Here, 9 arsenic-doped crystals are candidates, and the task is to find one whose maximum gap near the Fermi level is 2.1 eV, within 0.1 eV. Maximum gap near the Fermi level is calculated for each in turn with r2SCAN in VASP.

Values of the change in volume per atom from earlier calculations are collected below for all candidates.

| candidate | crystal structure | defect | change in volume (%) |
|---|---|---|---|
| Cr2S3 | R-3 | As-doped, cell of 30 atoms | 0.29 |
| SiGe2 | Pm | As-doped, cell of 24 atoms | 0.33 |
| KPTeH2O3 | Cm | As-doped, cell of 32 atoms | 1.29 |
| GaAlN2 | Cm | As-doped, cell of 24 atoms | 7.32 |
| SrO | rock salt | As-doped, cell of 32 atoms | 5.29 |
| ScPO4 | I4_1/amd | As-doped, cell of 36 atoms | 1.91 |
| Cd3SeS2 | P3m1 | As-doped, cell of 36 atoms | −0.21 |
| ZnGaPS | R3m | As-doped, cell of 28 atoms | 0.86 |
| Ag3SBr | R3 | As-doped, cell of 35 atoms | 0.31 |

Guiding the choice here is a trend from earlier results for arsenic-doped crystals, in which a larger change in volume per atom mostly comes with a larger maximum gap near the Fermi level.

1. The search begins with As-doped SiGe2, which gives 0.5 eV.
2. Since the result is too low, As-doped ScPO4 is chosen for its larger change in volume per atom (1.91 %). It gives 5.0 eV.
3. Using a straight line through the last two results, the target change in volume per atom is about 0.89 %. Among the remaining candidates As-doped ZnGaPS is closest, at 0.86 %, and yields 2.1 eV.

Here the result falls within the tolerance, identifying this crystal as the one looked for.